This search looks for the biaxial strain in the (0001) plane that gives Al6P5N (P31m) a density of 2.37 g/cm³, within 0.01 g/cm³. All runs use LAK in VASP. The available settings are -1.2, 0, +1.2 and +2.4 %, and no others can be run.

We start at 0 % and get 2.46 g/cm³.

The value so far is too high. Since stretching a crystal usually lowers its density, the next setting to try is +2.4 %, and it gives 2.37 g/cm³.

This is close enough to the target of 2.37 g/cm³, which ends the search after two runs.